### Finding a suitable shear modulus among crystals of four elements

I wanted to find out which of 13 crystals of four elements had a shear modulus of 93.6 GPa, within 5.0 GPa. The candidates were calculated one at a time with PET-OMat-S in UPET. Before the search, the volume per atom of each candidate was collected from earlier calculations:

```
candidate            volume per atom (Å³)
TaNbAl4Co6 (Pmm2)                    12.8
LaNbCoAu (Amm2)                      21.2
LuScBiP (P2_1/m)                     23.9
ScZr5GaTe2 (Amm2)                    21.9
Zr2Ti5C3N4 (R3m)                     10.7
Ta4WMo3N8 (C2/m)                     10.5
K3TaBi2O9 (P4/mmm)                   14.8
YMgCdAu (F-43m)                      21.8
Co4Mo4SiGe3 (P-43m)                  14.8
NbW2MoSi8 (Cmmm)                     13.9
CoCu2RhIr2 (Pmm2)                    13.1
Ti6CoNi2W3 (Cmmm)                    14.8
CoNiRu2Si8 (P4mm)                    14.1
```

For crystals of four elements, earlier results had shown that a larger volume per atom mostly went with a lower shear modulus. The next candidate was chosen with this in mind.

First, CoNiRu2Si8 was calculated, giving a shear modulus of 44.2 GPa. This was too low, so a crystal with a smaller volume per atom was chosen next: Ta4WMo3N8, whose volume per atom was 10.5 Å³. It gave 208.1 GPa. From a straight line through the last two results, the target corresponded to a volume per atom of about 13.0 Å³. Among the candidates left, CoCu2RhIr2 was nearest at 13.1 Å³. Its result was 90.1 GPa. This met the target: CoCu2RhIr2 gave 90.1 GPa, and three runs had been needed in total.